The question addressed here is at which biaxial strain in the (100) plane the mean nearest-neighbour distance of TiVO4 (Cmmm) reaches 1.941 Å, within 0.003 Å, and calculations with UPET 0.3.1 at the PET-OMat-S level are used to answer it. Calculations are available only at -2.4, -1.2, 0, +1.2 and +2.4 %, so the answer has to be drawn from these settings.

The opening run is made at 0 % and returns 1.961 Å. The result so far was too high, and since stretching a crystal usually moves its atoms apart, the next run used -1.2 %, which gave 1.951 Å. Drawing a straight line through the last two points suggests roughly -2.4 %, so the run is made at the nearest setting, -2.4 %, which yields 1.934 Å. No available setting satisfies the target of 1.941 Å. The results for the adjacent settings -2.4 % and -1.2 % lie on either side of it without coming within the tolerance, and the nearer of them, -2.4 %, gives 1.934 Å. Interpolating linearly between the two suggests that the target would be reached at about -1.9 %.